La2ZnNiSb4 (P-4m2): finding the pressure that gives the wanted volume per atom

The volume per atom of La2ZnNiSb4 (P-4m2) should come to 23.0 Å³ (tolerance 0.1 Å³). The pressure is varied, and each setting is calculated with MACE-MPA-0 in MACE 0.3.16. Runs can be done only at 0, 2, 4 and 8 GPa.

Beginning with 0 GPa, the value comes out at 25.4 Å³. Pressure lowers the volume per atom. With the value too high, that points to 2 GPa as the next setting. Result: 24.6 Å³. Continuing past the last setting, 4 GPa is tried and yields 24.0 Å³. On a linear estimate the target lies at about 7.3 GPa. The closest setting that can be run is 8 GPa: 23.0 Å³. Target reached, and the search ends after four runs.